The shear modulus of crystals that contain nitrogen: locating a target value

Calculations with PBEsol in VASP 6.6.1 are used to search 9 crystals that contain nitrogen for one with a shear modulus of 139.8 GPa, within 4.0 GPa. Only one candidate is calculated at a time.

The table below lists the formation energy of the candidates, taken from earlier calculations.

| candidate | formation energy (eV/atom) |
|---|---|
| LaCN2F (Cmcm) | −1.7602 |
| ZrTi2N (Cmmm) | −1.1194 |
| Sc4SN3 (Pm-3m) | −1.8343 |
| CuTeCN (P6_3mc) | 0.3754 |
| YScN2 (I4_1/amd) | −1.9254 |
| AlIn5As3N3 (P3m1) | 0.0321 |
| LaY2N3 (P-3m1) | −1.6959 |
| HfSiGe4N8 (R3m) | −0.4886 |
| AlGa2B3N6 (Cm) | −0.7596 |

Earlier results for crystals that contain nitrogen show that those with a higher formation energy mostly have a lower shear modulus. This is used to guide the choice of the next candidate. The search is begun with LaY2N3, for which 103.2 GPa is obtained. A value below the target calls for a crystal with a lower formation energy. The choice falls on YScN2 (−1.9254 eV/atom), which yields 137.6 GPa. This result is within the tolerance of the target, so the search among the crystals is complete.